The question here is what pressure brings the mean nearest-neighbour distance of PtIr5W6 (Pmm2) to 2.711 Å, to within 0.001 Å. Calculations with r2SCAN in VASP answer it. The settings we could run are 0, 2.5, 5 and 10 GPa. Nothing in between was computed.

Starting point 2.5 GPa, result 2.717 Å. Pressure usually brings the atoms closer together. Given that the value is too high, 5 GPa is the sensible next setting, and it gives 2.711 Å. This one is inside the tolerance, and the search ends with two runs.